For TiFe2Sn (Heusler), the biaxial strain in the (001) plane that brings the density to 8.857 g/cm³ within 0.010 g/cm³ was sought through calculations with r2SCAN in VASP. Results can be obtained at -2.4, -1.6, -0.8 and 0 %, and at no other settings.

The search was begun at 0 %, where 8.580 g/cm³ was obtained. The result up to this point was too low. This, together with the fact that stretching a crystal usually lowers its density, led to −1.6 % being calculated next, and 8.764 g/cm³ was obtained.

A straight line through the last two runs reaches the target at about −2.41 %. The nearest available setting, −2.4 %, gave 8.854 g/cm³. This result is within the tolerance, so the search was concluded.